This section describes a search for the thickness of a film with (11-20) faces that brings the mean nearest-neighbour distance of GaAlN2 (R3m) to 1.8595 Å, with a tolerance of 0.0010 Å. All runs use r2SCAN in the unnamed code. No setting other than 4.7, 6.3, 7.8 and 9.4 Å can be used in a run.

The initial setting is 4.7 Å, for which the calculation gives 1.8299 Å. Because the first run was placed at the end of the available range and its value was too low, the search is restricted to the settings on one side. The next run uses 6.3 Å, and 1.8376 Å is obtained. The last step went in the right direction but not far enough, so the next run is made further on, at 7.8 Å. It gives 1.8536 Å. Since the last change brought the value closer but not yet to the target, a run at 9.4 Å, beyond the previous setting, is carried out and yields 1.8588 Å. This result is accepted as within the tolerance, and the search is concluded.

All runs described above are listed in the table below in the order in which they were carried out.

| thickness (Å) | mean nearest-neighbour distance (Å) |
|---|---|
| 4.7 | 1.8299 |
| 6.3 | 1.8376 |
| 7.8 | 1.8536 |
| 9.4 | 1.8588 |